### Tuning the volume per atom of LiCl (rock salt) by biaxial strain in the (111) plane

Calculations with PBEsol in VASP 6.6.1 are used to find at which biaxial strain in the (111) plane the volume per atom of LiCl (rock salt) equals 16.665 Å³, within 0.040 Å³. Calculations are available only at 0, +1, +2 and +3 %.

Starting at 0 %, the result is 16.202 Å³. So far the value is too low. It is known that stretching a crystal usually gives it more volume, and this points to +2 % as the next setting. The calculation there gives 16.676 Å³.

The target is reached within the tolerance, and the search finishes here. An interpolation between runs places exactly 16.665 Å³ at about +1.95 %.